**Adjusting the pressure to reach a set mean nearest-neighbour distance in SnPbBi2 (R3m)**

We sought the pressure at which the mean nearest-neighbour distance of SnPbBi2 (R3m) reaches 3.060 Å to within 0.004 Å, using LDA calculations in VASP. Runs are available at 0, 2, 4 and 6 GPa and at no other settings.

The first calculation, at 0 GPa, gave 3.134 Å. The current result was too high, and given that pressure usually brings the atoms closer together, the appropriate next setting was 4 GPa. This run returned 3.069 Å.

The last step moved in the right direction but not far enough, so the next calculation was made further on, at 6 GPa. It gave 3.048 Å. No setting met the tolerance. The target of 3.060 Å lies between the results for 4 GPa and 6 GPa, which are neighbouring settings, but neither result is close enough. The nearer of the two is 4 GPa, with 3.069 Å, and linear interpolation between them places the target at about 4.9 GPa.